## Minimum direct gap of Na2Se (antifluorite) as a function of pressure

We want to know the pressure at which Na2Se (antifluorite) has a minimum direct gap of 2.985 eV, to within 0.010 eV. The runs below were done with HSE06@PBE in GPAW 26.7.0. The atomic positions and cell shapes were taken from a prior relaxation with PBEsol. Calculations are available only at the following settings: 0, 0.5, 1 and 2 GPa.

Starting at 0 GPa, we obtain 2.961 eV. With the first run at the edge of the range and its value too low, there is just one direction left. We continue with 0.5 GPa and obtain 3.021 eV. The closest result is 2.961 eV, obtained with 0 GPa. That setting and its neighbour form the pair 0 GPa and 0.5 GPa, whose results bracket 2.985 eV without either falling within the tolerance. A straight line between them meets the target at approximately 0.20 GPa.